### Selecting from crystals that contain aluminium by longitudinal speed of sound

We now ask which of 9 crystals that contain aluminium has a longitudinal speed of sound of 7.337 km/s, within 0.040 km/s, calculating the longitudinal speed of sound for one candidate at a time with MACE-MPA-0 in MACE 0.3.16.

To steer the search we use the mean atomic mass, which is already known for every candidate, as shown in the table below.

| candidate | mean atomic mass (u) |
|---|---|
| MnAl2Ag (P4/mmm) | 54 |
| AlGa2P3 (P3m1) | 43 |
| Al6RhIr5 (P4/mmm) | 102 |
| AlGaS3 (R32) | 39 |
| LaLuSc2Al4O12 (C2/m) | 35 |
| TiTaAl2 (Cmmm) | 71 |
| Al2Ni3Cu (P-6m2) | 49 |
| Al5BSb6 (P3m1) | 73 |
| Al5SbAs4 (R3m) | 56 |

Our choice is guided by earlier results for crystals that contain aluminium, in which a higher mean atomic mass mostly went along with a lower longitudinal speed of sound.

1. We start with Al5BSb6, whose longitudinal speed of sound comes out as 4.579 km/s.
2. To raise the result, a candidate with a lower mean atomic mass is selected: LaLuSc2Al4O12 (35 u), giving 7.348 km/s.

The result lies close enough to the target of 7.337 km/s, and this crystal is therefore the one sought.